The density of Ga6As5P (Cm) should reach 5.198 g/cm³ within 0.010 g/cm³. The share of Ga replaced by In is varied to find the point. Method: SevenNet-0, program: SevenNet 0.13.0. Calculations can be done for 0, 16.7, 50, 83.3 and 100 % and for no other settings.

First setting 100 %. The value comes out as 5.225 g/cm³. An extreme setting was used for the first run. The value it gave was too high. The search can only move one way from there. 83.3 % came next. It gave 5.192 g/cm³. The value is within the tolerance. The target was 5.198 g/cm³. Runs made: two runs.